**Target band gap for MgCdSeS (P3m1): a search over the share of Cd replaced by Zn**

At which share of Cd replaced by Zn does the band gap of MgCdSeS (P3m1) come to 1.371 eV, within 0.030 eV? I answered this with calculations using PBEsol+D3(BJ) in GPAW 26.7.0. Prior to these calculations, the crystal structures were relaxed with PBEsol. Only 0, 33.3, 66.7 and 100 % can be used as settings.

Starting at 33.3 %, I obtain 1.548 eV. The value is too high. Since one run alone does not indicate the direction, I tried 66.7 % next and obtained 1.733 eV. A linear estimate from the last two points gives about 1 %, so I chose the nearest available setting, 0 %. This yields 1.363 eV. That is close enough to the target of 1.371 eV, and no further runs were needed.